Thickness of a film with (001) faces needed to reach a target surface energy in NbSi2 (I4/mmm)

At which thickness of a film with (001) faces does the surface energy of NbSi2 (I4/mmm) reach 1.94 J/m², within 0.01 J/m²? This is answered here by calculations with PBEsol in Quantum ESPRESSO. The runs were limited to 4.1, 8.2, 12.3 and 16.4 Å, and any answer has to be chosen from among these settings.

The first run, at 4.1 Å, gives 2.13 J/m².

The search began at one boundary of the settings, where the value proved too high. Moving to the only side left, it tries 8.2 Å and finds 1.99 J/m².

Going on in the same direction, the next calculation is at 16.4 Å. It gives 1.94 J/m².

Since this lies within the tolerance, the search is finished.

Each run mentioned above appears in the table below, listed in the order of execution.

| thickness (Å) | surface energy (J/m²) |
|---|---|
| 4.1 | 2.13 |
| 8.2 | 1.99 |
| 16.4 | 1.94 |